Dependence of the minimum direct gap of La3Si2N3O4 (Immm) on the biaxial strain in the (001) plane and search for a target value

Calculations with PBE, performed in VASP 6.6.1, are used to find the biaxial strain in the (001) plane that brings the minimum direct gap of La3Si2N3O4 (Immm) to 1.62 eV within 0.01 eV. Only the settings 0, +0.75, +1.5 and +2.25 % could be sampled in the runs.

The initial run is performed at 0 % and gives 1.49 eV.
A value that was too low was obtained at the extreme setting used first, so that only one side of the range was left to be searched. The calculation with +1.5 % gave 1.62 eV.
The target value, 1.62 eV, is thus reached within the tolerance, and the search was stopped.